# The density of HfCdSi2O7 (C2) as a function of biaxial strain in the (100) plane, and where it hits the target

The aim is to find the biaxial strain in the (100) plane at which HfCdSi2O7 (C2) has a density of 5.56 g/cm³, to within 0.01 g/cm³. The runs use PET-OMat-S in UPET 0.3.1. We can only run the calculations at -2.4, -1.6, -0.8 and 0 %.

The search opens with a run at 0 %, which gives 5.52 g/cm³.

The value so far is too low. Since stretching a crystal usually lowers its density, we move to -0.8 %, which gives 5.56 g/cm³.

That is within the tolerance, and the search ends after two runs.